**Target mean nearest-neighbour distance of ZrTiNbN3 (P3m1) and the shear strain between [11-20] and [0001] that yields it**

The aim is to find the shear strain between [11-20] and [0001] that brings the mean nearest-neighbour distance of ZrTiNbN3 (P3m1) to 2.182 Å, within 0.002 Å. We answer this with PET-OMat-S in UPET 0.3.1. The available settings are limited to 0, +1.8, +3.6 and +5.4 %.

At 0 %, the first calculation yields 2.198 Å. The result at the extreme setting exceeds the target, which leaves settings on a single side. Of these, +1.8 % is the next to run, and it returns 2.182 Å. This satisfies the tolerance, and the search concludes.